### Tuning the longitudinal speed of sound of AlP (zinc blende) by pressure

I searched for the pressure that gave AlP (zinc blende) a longitudinal speed of sound of 7.91 km/s within 0.02 km/s, calculating each setting with PET-OMAD-S in UPET. The set of settings open to calculation was 0, 1.5, 3 and 6 GPa, and nothing else.

The first run, at 0 GPa, gave 7.72 km/s. The result from the first run, made at an end setting, was too low. Because no setting existed past that end, the search could only continue in one direction, and 1.5 GPa gave 7.81 km/s. The last two runs, joined by a straight line, pointed to about 3.2 GPa. The closest setting I could use was 3 GPa, and it gave 7.90 km/s. The result was within the tolerance, which ended the search after three runs.